**Setting the mean nearest-neighbour distance of ZrN (rock salt) by adjustment of the strain along [001] under uniaxial stress**

We seek the strain along [001] under uniaxial stress at which ZrN (rock salt) attains a mean nearest-neighbour distance of 2.287 Å, within 0.001 Å, using PBE calculations in the unnamed code. Calculations are, however, available only at 0, +1, +2 and +3 %, so the answer must be drawn from these settings alone.

We begin at +2 %, which gives 2.290 Å. The result lies above the target, but one run cannot indicate the direction to move. A second run at +3 % gives 2.287 Å. This agrees with the target of 2.287 Å to within the tolerance, and the search ends after two runs.